We look for the strain along [100] under uniaxial stress that brings the uniaxial stress of VAlAs2I2 (Amm2) to 0.6 GPa. A deviation of 0.1 GPa is allowed. The method is PBE+D3(BJ), in VASP. The available settings are -3, -1.5, +1.5 and +3 %, and no others.

First run: +3 %. Result: 1.1 GPa.

The result is too high. Recall that more stretching needs more tensile stress. We therefore try -1.5 % and get -0.8 GPa.

A linear estimate from the last two runs gives about +1.8 %. The closest setting we can use is +1.5 %. The result is 0.6 GPa.

That is close enough. The search took three runs.